The aim is to find the strain along [110] under uniaxial stress at which the mean nearest-neighbour distance of Zr3HfO8 (P-4m2) reaches 2.063 Å, to within 0.001 Å. This is determined from calculations with PBEsol in SIESTA 5.4.2. Calculations are available only at -3, -2, -1 and 0 %.

The first run, at 0 %, gives 2.077 Å. At this stage the result is too high. It is known that stretching a crystal usually moves its atoms apart, so the search moved to −2 %, which gave 2.068 Å. The last two runs, joined by a straight line, reach the target at approximately −3.1 %. The next run is therefore at −3 %, which gives 2.063 Å. That is close enough to the target of 2.063 Å, and the search stops after three runs.